## Selecting among crystals of two elements by maximum zone-centre phonon frequency without LO shift

Calculations with TPSS in VASP 6.6.1 are used to search 11 crystals of two elements for one with a maximum zone-centre phonon frequency without LO shift of 152.9 cm⁻¹, within 10.0 cm⁻¹. Only one candidate is calculated at a time. The volume per atom of each candidate is known from earlier calculations and is listed in the table below.

```
candidate,volume per atom (Å³)
InN (wurtzite),16.00
CdS (zinc blende),26.13
HfC (rock salt),12.49
MgAg (CsCl type),18.17
HgS (zinc blende),27.15
CdO (rock salt),13.34
AlAs (wurtzite),23.25
LaSn3 (Cu3Au type),27.24
Mg2Sn (antifluorite),25.98
Al2Pt (antifluorite),17.32
BaSb2 (P6/mmm),36.07
```

The selection is guided by earlier results for crystals of two elements, in which a larger volume per atom mostly accompanies a lower maximum zone-centre phonon frequency without LO shift.

The first candidate is HfC, and its maximum zone-centre phonon frequency without LO shift is found to be 440.2 cm⁻¹. Since the result exceeds the target, the next candidate should have a larger volume per atom. LaSn3 is chosen (27.24 Å³), and 146.9 cm⁻¹ is obtained. Since the target of 152.9 cm⁻¹ is met within the tolerance, this crystal is taken as the answer.